This search looks for the biaxial strain in the (0001) plane that brings the mean nearest-neighbour distance of RuBiO3 (R3c) to 2.1202 Å, within 0.0003 Å, using PBE in Quantum ESPRESSO. Possible settings: -3.6, -2.4, -1.2 and 0 % only.

Run one is at 0 % and gives 2.1281 Å.

Current result too high, and stretching a crystal usually moves its atoms apart, so the search moves to −1.2 %. Result: 2.1200 Å.

Target reached within the tolerance after two runs, so no further runs are needed.

Between the runs, exactly 2.1202 Å corresponds to about −1.17 %.